We want to know the share of Sb replaced by Bi at which V3Sb2 (R-3m) has a density of states near the Fermi level of 0.937 states/eV per atom, to within 0.004 states/eV per atom. The runs below were done with PBEsol in FLEUR MaX-R8.1. All crystal structures were first relaxed with r2SCAN, and the calculations were then done on those structures. Keep in mind that runs exist for 0, 25, 50, 75 and 100 % only.

A first calculation at 25 % yields 0.871 states/eV per atom.

Too low. Since one point says nothing about the direction, we make a second run at 0 %, which gives 0.815 states/eV per atom.

A straight line through the last two runs reaches the target at about 54 %. The nearest setting available is 50 %, which gives 0.926 states/eV per atom.

That moved in the right direction but fell short, so we go on to 75 % and get 0.935 states/eV per atom.

This meets the target within the tolerance. In total the search took four runs.

Here are all the runs from this section, in the order they were made.

| share replaced (%) | DOS within 0.4 eV of the Fermi level (states/eV per atom) |
|---|---|
| 25 | 0.871 |
| 0 | 0.815 |
| 50 | 0.926 |
| 75 | 0.935 |